Among 14 crystals with the zinc-blende structure, one with a maximum zone-centre phonon frequency without LO shift of 204.0 cm⁻¹, within 20.0 cm⁻¹, is sought. The maximum zone-centre phonon frequency without LO shift is obtained with PBEsol in VASP 6.6.1, one candidate per run. The following values of the bulk modulus come from earlier calculations on the candidates.

| candidate | bulk modulus (GPa) |
|---|---|
| CdSe | 52.3 |
| AlSb | 53.9 |
| GeC | 186.0 |
| NbC | 219.2 |
| ZnO | 145.0 |
| BN | 387.1 |
| CoN | 279.2 |
| ScN | 149.1 |
| CuCl | 62.5 |
| ZnTe | 50.9 |
| CuSe | 80.4 |
| HgTe | 41.9 |
| InAs | 55.6 |
| ZrC | 153.7 |

Among crystals with the zinc-blende structure, a higher bulk modulus has mostly gone with a higher maximum zone-centre phonon frequency without LO shift in earlier results. The choice of candidates follows this trend.

1. ZnTe is calculated first and gives 182.2 cm⁻¹.
2. Below target. Next is InAs, chosen for its higher bulk modulus (55.6 GPa), with the result 209.0 cm⁻¹.

The value falls inside the tolerance. This is the crystal the search was for.